The task is to find which of 12 films that contain selenium has an ionisation energy of 5.869 eV, within 0.070 eV. The ionisation energy is calculated for one candidate at a time with r2SCAN in VASP. The crystal structures were relaxed beforehand with PBEsol.

Earlier calculations provide the band gap for every candidate, as given in the following table.

```json
[
  {"candidate": "MgSe(11-20)", "crystal structure": "wurtzite", "film": "4.2 Å", "band gap (eV)": 3.7},
  {"candidate": "Hg2SeS(110)", "crystal structure": "–", "film": "9 Å, S at the surface", "band gap (eV)": 0.8},
  {"candidate": "SnPbSe2(11-20)", "crystal structure": "R-3m", "film": "8.5 Å", "band gap (eV)": 1.0},
  {"candidate": "Sn5Te4Se(11-20)", "crystal structure": "R-3m", "film": "8.8 Å", "band gap (eV)": 0.6},
  {"candidate": "Pb5Se2S3(11-20)", "crystal structure": "R-3m", "film": "8.5 Å", "band gap (eV)": 1.5},
  {"candidate": "Sn2Sb2Te4Se(010)", "crystal structure": "Cm", "film": "6.1 Å", "band gap (eV)": 0.6},
  {"candidate": "Pb5TeSe4(11-20)", "crystal structure": "R-3m", "film": "8.7 Å", "band gap (eV)": 1.2},
  {"candidate": "LiAsSe2(110)", "crystal structure": "C2/m", "film": "16.3 Å", "band gap (eV)": 0.3},
  {"candidate": "K3Se2Cl3O7(010)", "crystal structure": "–", "film": "8 Å, Se at the surface", "band gap (eV)": 2.7},
  {"candidate": "Mg2Zn2SeS3(11-20)", "crystal structure": "P3m1", "film": "9.8 Å", "band gap (eV)": 3.1},
  {"candidate": "CdCu2GeSe4(100)", "crystal structure": "I-42m", "film": "5.7 Å", "band gap (eV)": 1.0},
  {"candidate": "Sc2TeSeO(11-20)", "crystal structure": "R3m", "film": "3.7 Å", "band gap (eV)": 1.8}
]
```

The choice is guided by a trend seen in earlier results for films that contain selenium: where the band gap is larger, the ionisation energy is mostly higher as well.

1. For Mg2Zn2SeS3(11-20), the first candidate, the calculation gave 6.208 eV.
2. As the value is too high, the search moved to a smaller band gap, choosing K3Se2Cl3O7(010) (2.7 eV). The calculation gave 6.029 eV.
3. The value lies above the target. The next calculation was for Sc2TeSeO(11-20), which has a smaller band gap (1.8 eV), and the result was 5.835 eV.

The result matches the target of 5.869 eV, so this is the crystal that was looked for. The search took three runs.